# Screening films that contain tellurium for a wanted electron affinity

We want to find, among 15 films that contain tellurium, one with an electron affinity of 4.059 eV (within 0.030 eV). Each candidate is calculated in turn using PW91 in GPAW 26.7.0. All structures used here come from an earlier relaxation with PBE. The table below lists the band gap of each candidate, as known from earlier calculations.

| candidate | crystal structure | film | band gap (eV) |
|---|---|---|---|
| CdTe(10-10) | wurtzite | 12.1 Å | 1.23 |
| ZnCd3Te2Se2(010) | Cm | 8.9 Å | 1.44 |
| Mg2TeS(010) | Cm | 6.5 Å | 2.43 |
| Ge2SnTe2S(010) | Cm | 8.4 Å | 0.80 |
| Zn2TeSe(11-20) | R3m | 6.3 Å | 1.72 |
| MgZnTe2(11-20) | P3m1 | 8.9 Å | 2.19 |
| Ge2SnTe2Se(11-20) | P3m1 | 8.4 Å | 0.72 |
| ZnCd2Te3(11-20) | P3m1 | 9.2 Å | 1.44 |
| Pb3TeSe2(100) | Immm | 4.5 Å | 1.20 |
| PbTe(110) | rock salt | 18.6 Å | 0.79 |
| MgZnCd2Te4(010) | Cm | 4.6 Å | 2.39 |
| ZnTe(10-10) | wurtzite | 15.1 Å | 1.43 |
| SnPbTeS(11-20) | R3m | 4.4 Å | 1.27 |
| PdPtTe2(11-20) | R3m | 4.0 Å | 0.24 |
| K6Au6Ge3Te4Se8(010) | – | 10 Å, Te at the surface | 1.30 |

For films that contain tellurium, earlier results show that those with a larger band gap mostly have a smaller electron affinity. That helps decide which candidate to try next. First up is Zn2TeSe(11-20), and its electron affinity is 3.793 eV. That is too low, so the next candidate should have a smaller band gap: K6Au6Ge3Te4Se8(010), with 1.30 eV. It gives 3.676 eV. K6Au6Ge3Te4Se8(010) does not follow the rule of thumb: its result is further from the target. So other factors besides the band gap play a role. Since the result is too low, I moved to a crystal with a smaller band gap, namely PbTe(110) (0.79 eV), which gives 4.041 eV. With this result the crystal counts as a match for 4.059 eV, and no further candidates need to be checked.